**Adjustment of pressure to reach a specified maximum zone-centre phonon frequency without LO shift for ZnCdF4 (Cmmm)**

The pressure required for the maximum zone-centre phonon frequency without LO shift of ZnCdF4 (Cmmm) to reach 575.54 cm⁻¹, within a tolerance of 4.00 cm⁻¹, is located by a series of PET-MAD-S 1.6+D3(BJ) runs in UPET. Runs could be performed at 0, 3, 6, 9 and 12 GPa only.

A value of 506.84 cm⁻¹ results from the initial calculation at 0 GPa. The value from the first run at an extreme setting was found to be too low, which left settings on one side only. 6 GPa was taken next and gave 552.48 cm⁻¹. A straight line through the last two runs reaches the target at about 9.0 GPa. The nearest available setting, 9 GPa, gives 572.89 cm⁻¹. The result falls within the tolerance, and the search was terminated at this point.

A complete list of the runs, in order of execution, is provided in the following table.

| pressure (GPa) | max. phonon at Γ, no LO shift (cm⁻¹) |
|---|---|
| 0 | 506.84 |
| 6 | 552.48 |
| 9 | 572.89 |